# Locating a wanted ionisation energy among films that contain sodium

Among 12 films that contain sodium, one with an ionisation energy of 4.667 eV within 0.100 eV is the goal. We compute the ionisation energy candidate by candidate with PBEsol in VASP 6.6.1. The following table reports the band gap of each candidate as known from earlier calculations.

```
candidate,crystal structure,film,band gap (eV)
K2Na3Cl5(100),I4/mmm,4.2 Å,4.6
Na2Li3I5(110),–,"10 Å, Na at the surface",3.2
NaZnAs(100),P4/nmm,10.3 Å,0.2
NaSbTeSe(11-20),R3m,4.2 Å,1.6
Na2Zn2S3(010),P2_1/c,7.1 Å,2.4
NaLuS2(11-20),R-3m,5.8 Å,1.8
Na2O(111),antifluorite,9.6 Å,1.6
Na2AgH3S3(100),–,"11 Å, Ag at the surface",1.7
Na3PS3O(001),–,"14 Å, O at the surface",2.4
NaCl(110),rock salt,4.0 Å,4.5
Na3Ag2Cl5(010),Immm,8.3 Å,2.0
NaSrAs(10-10),P-62m,13.5 Å,0.5
```

The choice follows a trend from earlier results for films that contain sodium: those with a larger band gap mostly have a higher ionisation energy. First in line is Na2Li3I5(110), with a calculated ionisation energy of 5.083 eV. The value lies above the target, and Na2Zn2S3(010), with a smaller band gap of 2.4 eV, comes next. The calculation yields 4.831 eV. The last two results, joined by a straight line, reach the target at a band gap of about 1.9 eV. Next comes NaLuS2(11-20), the closest left at 1.8 eV, which gives 4.607 eV. With this result, the search has found the crystal it looks for.